## Strain along [001] under uniaxial stress as a control on the mean nearest-neighbour distance of BeSiN2 (I-42d)

Using PBE in VASP 6.6.1, we look for the strain along [001] under uniaxial stress that brings the mean nearest-neighbour distance of BeSiN2 (I-42d) to 1.766 Å, allowing a tolerance of 0.001 Å. No settings other than -1.2, 0, +1.2 and +2.4 % were considered in the runs.

A first calculation at +1.2 % gives a value of 1.763 Å.

The current value is too low, and the physics offers a clear guide here: stretching a crystal usually moves its atoms apart. Following this, the search turns to +2.4 %, where the value is 1.766 Å.

With the result now inside the tolerance, the search ends. It required two runs in all.